# Searching crystals that contain zinc for a chosen band gap

Goal: among 9 crystals that contain zinc, find one whose band gap is 0.828 eV within 0.100 eV. Method: PBE calculations in ABINIT 10.8.3, one candidate after another. Before these calculations, the structures had been relaxed with PBEsol, which is a different method. For every candidate, the mean atomic mass is already known. It is listed in the table below.

```
candidate  structure  mean atomic mass (u)
ZnFeTe2        P-3m1                  94.1
CaZnO2          R-3m                  34.4
ZnSiO3          Ibam                  28.3
Ba2ZnN2       I4/mmm                  73.6
ZnCdSeS         Pmm2                  72.2
ZnAlGaO4         R3m                  32.3
ZnSnO2           R3m                  54.0
MgZnO2          R-3m                  30.4
ZnSnN2          P3m1                  53.0
```

The choice is guided by earlier results for crystals that contain zinc. In these, the crystals with a higher mean atomic mass mostly have a smaller band gap. First, CaZnO2 is calculated. The result is a band gap of 2.891 eV. To lower the result, we choose a higher mean atomic mass. The candidate ZnCdSeS (72.2 u) gives 1.014 eV. From the last two results, a straight line points to a mean atomic mass near 75.9 u. Ba2ZnN2 is nearest among those left, with 73.6 u, and gives 0.405 eV. No crystal was found. To see why the search stops, compare two facts. First, the results so far and the search rule require a mean atomic mass between 72.2 u and 73.6 u. Second, none of the candidates not yet tried lies in that range. The result nearest to the range was 1.014 eV, for ZnCdSeS.